In this example we had 11 crystals with the zinc-blende structure and wanted to find one with a band gap of 2.487 eV, within 0.050 eV. We calculated the band gap with LDA in FLEUR MaX-R8.1, one candidate at a time. As a first step, done beforehand, the crystal structures had been relaxed with PBEsol. For every candidate, the mean atomic mass was known in advance. It is given in the table below.

| candidate | mean atomic mass (u) |
|---|---|
| SiC | 20 |
| CdSe | 96 |
| CdS | 72 |
| HfN | 96 |
| AgI | 117 |
| AlAs | 51 |
| HgS | 116 |
| BeSe | 44 |
| MoC | 54 |
| GaBi | 139 |
| CdO | 64 |

Among crystals with the zinc-blende structure, a higher mean atomic mass had mostly gone together with a smaller band gap in earlier results. This pattern helped us decide which candidate to try.

As the first candidate we took GaBi. The result was 0.000 eV. Too low. We moved to a crystal with a lower mean atomic mass and chose BeSe, at 44 u. Its result was 2.457 eV. Since this matched the target of 2.487 eV closely enough, we had found the crystal we wanted.